# Search of crystals that contain hafnium for a wanted elastic constant C13

The question was which of 11 crystals that contain hafnium has an elastic constant C13 of 52.61 GPa, within 3.00 GPa. The elastic constant C13 was calculated with r2SCAN in VASP, for one candidate at a time. Listed below is the formation energy of each candidate, taken from earlier calculations.

\begin{tabular}{lr}
\hline
candidate & formation energy (eV/atom) \\
\hline
HfTaGe (I4/mmm) & -0.6293 \\
HfGeO4 (P-42\_1m) & -2.7913 \\
HfAl3 (I4/mmm) & -0.4372 \\
ZrHfC2 (P4/mmm) & -1.1213 \\
Hf2Co (I4/mcm) & -0.2345 \\
HfSe (WC type) & -1.3401 \\
HfTiC2 (P4/mmm) & -1.0425 \\
Hf3AlC2 (P6\_3/mmc) & -0.9622 \\
HfN (rock salt) & -1.9874 \\
HfTiN2 (P4/mmm) & -1.9551 \\
HfBeAg2S4 (I-42m) & -0.9064 \\
\hline
\end{tabular}

The candidates were chosen with the help of earlier results for crystals that contain hafnium, in which a higher formation energy mostly goes together with a lower elastic constant C13.

For Hf3AlC2, the first candidate, the elastic constant C13 came out as 78.28 GPa. Too high a result was obtained, and the next candidate, HfAl3, was picked for its higher formation energy of -0.4372 eV/atom. Its result is 53.34 GPa. With this value the target of 52.61 GPa is reached within the tolerance, and this crystal was taken as the answer after two runs.